The goal is to find the strain along [0001] under uniaxial stress that gives ZnHgS2 (P3m1) a mean nearest-neighbour distance of 2.393 Å, within 0.001 Å. Calculations with PET-MAD-S 1.6 in UPET are used for this. We were limited to runs at -1.6, -0.8, 0, +0.8 and +1.6 %.

At −0.8 %, the first run gives 2.389 Å. So far the result is too low. Since stretching a crystal usually moves its atoms apart, the next setting should be +0.8 %. The run with +0.8 % gives 2.395 Å. A linear estimate from the last two runs puts the target near +0.27 %. The closest setting I can use is 0 %. The result there is 2.392 Å. The target of 2.393 Å is met within the tolerance. The search took three runs.